## Tuning the mean nearest-neighbour distance of KNbO3 (R3m) by share of K replaced by Na

This entry tracks a search for the share of K replaced by Na that brings the mean nearest-neighbour distance of KNbO3 (R3m) to 2.0883 Å, within 0.0030 Å, using MACE-MPA-0 calculations in MACE. Bear in mind that we can only look at 0, 33.3, 66.7 and 100 %, since those are the settings for which runs can be done here.

At 66.7 %, the starting point, the result is 2.0495 Å.
The result lies below the target. To learn which way to move, a second run was made at 33.3 %, and it gives 2.0688 Å.
That moved toward the target without reaching it. Going further, to 0 %, gives 2.0881 Å.
That meets the target within the tolerance, which ends the search after three runs.